Films with (100) faces that contain oxygen screened by minimum direct gap

The task: among 13 films with (100) faces that contain oxygen, find one whose minimum direct gap is 3.76 eV, within 0.10 eV. We run PBE in GPAW for one crystal at a time.

We already know the mean nearest-neighbour distance of each candidate from earlier calculations:

| candidate | crystal structure | film | mean nearest-neighbour distance (Å) |
|---|---|---|---|
| SnO2(100) | rutile | 4.8 Å | 2.0263 |
| ZrHfO4(100) | Pmmn | 5.4 Å | 2.0691 |
| Al2O3(100) | C2/m | 11.6 Å | 1.8075 |
| SiGeN2O(100) | P2_1 | 14.5 Å | 1.7053 |
| ZrO2(100) | Pca2_1 | 5.3 Å | 2.0112 |
| CaLaAlO4(100) | I4mm | 5.6 Å | 2.0260 |
| ZnSO4(100) | I-4 | 10.0 Å | 1.5647 |
| SiO2(100) | P4_32_12 | 7.6 Å | 1.6381 |
| Na2HgO2(100) | I4/mmm | 6.9 Å | 2.0727 |
| InBiO3(100) | Pnma | 12.2 Å | 2.1686 |
| Sr2ZrTiO6(100) | I4/m | 8.5 Å | 2.0604 |
| CuBiSeO(100) | P4/nmm | 4.0 Å | 2.2446 |
| Sr2TiSnO6(100) | I4/m | 5.7 Å | 2.0248 |

Earlier results for films with (100) faces that contain oxygen link the two properties the opposite way: a larger mean nearest-neighbour distance mostly comes with a smaller minimum direct gap. This holds for films with (100) faces that contain oxygen, and we use it to guide the choice. First candidate: Sr2ZrTiO6(100). Its minimum direct gap is 2.88 eV. We are below the target. So we look for a smaller mean nearest-neighbour distance. ZrO2(100), at 2.0112 Å, gives 3.74 eV. It meets the target within the tolerance. We have found our crystal.